Which of 9 crystals of space group Pmm2 has a volume per atom of 18.2 Å³, within 0.6 Å³? We calculated the volume per atom for one candidate at a time with r2SCAN+rVV10 in the unnamed plane-wave code.

The mean atomic mass is already known for each candidate:

| candidate | mean atomic mass (u) |
|---|---|
| HfTi2GeS8 | 50.28 |
| Sr2TaBiO6 | 66.12 |
| TiTaMo2Te8 | 120.13 |
| Ba5SrGaBiO2 | 108.50 |
| NiCu7Ag2Pd2 | 77.67 |
| In2NiCu7Ag2 | 79.07 |
| HfTa2GeO8 | 61.75 |
| TiTaMo2O8 | 45.73 |
| TiTaMo2Se8 | 87.71 |

Going by earlier results for crystals of space group Pmm2, candidates with a higher mean atomic mass should mostly have a larger volume per atom, so the choice is made on that basis.

1. We began with TiTaMo2Se8, which gives 21.4 Å³.
2. The value is too high, so the next candidate, NiCu7Ag2Pd2, has a lower mean atomic mass (77.67 u). It yields 12.8 Å³.
3. A straight line through the last two results puts the target at a mean atomic mass of about 83.97 u. Of those left, In2NiCu7Ag2 comes nearest (79.07 u), and it gives 13.7 Å³.

No crystal was found. On the evidence gathered and the rule steering the search, the mean atomic mass ought to lie between 79.07 u and 87.71 u, and no untried candidate has a mean atomic mass in that range. The best result was TiTaMo2Se8's, at 21.4 Å³.